The aim is to find which of 8 crystals that contain lead has a band gap of 0.748 eV, within 0.100 eV, calculating one candidate at a time with HISS in the unnamed plane-wave code. The crystal structures used here had been relaxed beforehand with HSE06. Each candidate comes with a known mean atomic mass, listed here.

```
candidate,structure,mean atomic mass (u)
Pb3O4,Pbam,97.9
BaSrPb2O6,Imm2,73.5
SnPb6Te7,R-3m,161.1
SnPb6Se7,R-3m,136.8
K2Ge2Pb2O7,P-3,57.7
SnPb6S7,R-3m,113.3
PbTiO3,P4mm,60.6
Pb5Te3Se2,R-3m,157.7
```

For crystals that contain lead, earlier results indicate that band gap mostly falls where mean atomic mass is higher. The search uses this to pick candidates.

Starting with BaSrPb2O6, the calculation gives 1.230 eV. Since the result is too high, Pb3O4 is chosen next for its higher mean atomic mass of 97.9 u, and it gives 2.428 eV. Contrary to the rule of thumb, the value for Pb3O4 lies further off, so mean atomic mass does not settle everything. The search goes on from here. Since the result is above the target, SnPb6Se7 is chosen next for its higher mean atomic mass of 136.8 u. Its result is 0.704 eV. This crystal is the one that was looked for, and the search ends here.